## Search over share of Ti replaced by Hf for a target density of Y4Ti3SnO14 (R-3m)

The target was a density of 5.15 g/cm³, within 0.09 g/cm³, for Y4Ti3SnO14 (R-3m), to be reached by choosing the share of Ti replaced by Hf. The calculations were done with MACE-MPA-0 in MACE 0.3.16. The calculations could be set up only at the following settings: 0, 33.3, 66.7 and 100 %.

The first run, at 33.3 %, gave 5.82 g/cm³. The value was above the target. With only one run the direction was unknown, so a second run followed at 0 %, giving 5.16 g/cm³. The result matched the target of 5.15 g/cm³ within the tolerance, and no further runs were made.